A search was undertaken among 14 crystals of three elements for a mean nearest-neighbour distance of 3.2729 Å, within 0.0400 Å. Candidates are treated individually, with PET-OMat-S in UPET. The mean atomic mass of each candidate is already known and is listed in the following table.

```
candidate	mean atomic mass (u)
La4BiSb3 (Pm-3m)	141.24
Sr2SmIn (Heusler)	110.11
EuPd2As2 (P4/mmm)	102.93
CrNiSb (half-Heusler)	77.48
GePb2C (Cm)	124.76
Cu4GeTe5 (R-3m)	96.48
Fe2CoNi (I-4m2)	57.33
Ta2SiGe3 (Amm2)	101.31
Si7SnC4 (Cm)	30.28
Zr2AsN (P4/mmm)	67.84
TaVRu2 (P4/mmm)	108.51
ZrSnO3 (cubic perovskite)	51.59
IrTeSe (Cm)	132.93
Co6NiPd (Pmm2)	64.84
```

Earlier results for crystals of three elements show that those with a higher mean atomic mass mostly have a larger mean nearest-neighbour distance, and this guides the choice of candidates. The search started from ZrSnO3, for which the calculated mean nearest-neighbour distance is 2.2589 Å. As the value is too low, the search moved to a higher mean atomic mass, taking IrTeSe (132.93 u). The outcome was 2.5650 Å. The last result is too low, so a crystal with a higher mean atomic mass was taken next: La4BiSb3, with a mean atomic mass of 141.24 u. It gave 3.2891 Å. As this agrees with the target of 3.2729 Å, the crystal in question is the one sought, found after three runs.